### Screening crystals of space group C2 for a target density

Here we look for a crystal among 13 crystals of space group C2 with a density of 2.87 g/cm³, within 0.10 g/cm³, calculating the density with PBE in SIESTA candidate by candidate. Each candidate's mean atomic mass is already available, as listed here.

| candidate | mean atomic mass (u) |
|---|---|
| CuAuSi4Sn4 | 84.77 |
| HfTi | 113.18 |
| Ga4In4Sb3As3P2 | 86.89 |
| InAgTeS | 95.59 |
| ZrSi2O6 | 27.04 |
| LaTa2AlS8 | 65.36 |
| Si2SnO6 | 30.10 |
| LuYSi2O7 | 39.28 |
| In4SeS5 | 69.86 |
| Ti2SiGe3 | 56.95 |
| Ti7CrCN3 | 36.76 |
| SiGe2SnS8 | 45.71 |
| ZnCu4HgSi2Se8 | 75.51 |

For crystals of space group C2, earlier results point to a simple pattern: the mean atomic mass and the density tend to rise together. A higher mean atomic mass mostly means a higher density, and the choice follows from that. A first calculation for Si2SnO6 yields a density of 3.56 g/cm³. Too high. Moving to a lower mean atomic mass, the next choice is ZrSi2O6 (27.04 u), which yields 2.90 g/cm³. So this is the crystal in question, and the search stops after two runs.